The task is to find the biaxial strain in the (0001) plane that brings the band gap of LaGaO3 (R-3c) to 3.02 eV, within 0.04 eV, using PBE in the unnamed code. The runs available to us cover -1.2, 0, +1.2 and +2.4 %, and nothing in between.

First we try 0 %, which gives 3.36 eV. That's too high, and from one run we can't tell which way to move, so the next run is at -1.2 %. It gives 3.55 eV. Drawing a straight line through these two points, the target falls at roughly +2.1 %. We go to +2.4 %, the closest setting we can use, and get 2.93 eV. So the target lies between the results at 0 % and +2.4 %, and we try +1.2 %, in between. That gives 3.14 eV. That leaves us with no match. The neighbours +1.2 % and +2.4 % straddle 3.02 eV without either meeting the tolerance. Closest is +2.4 %, with 2.93 eV. If we just draw a straight line between their results, it reaches 3.02 eV around +1.9 %.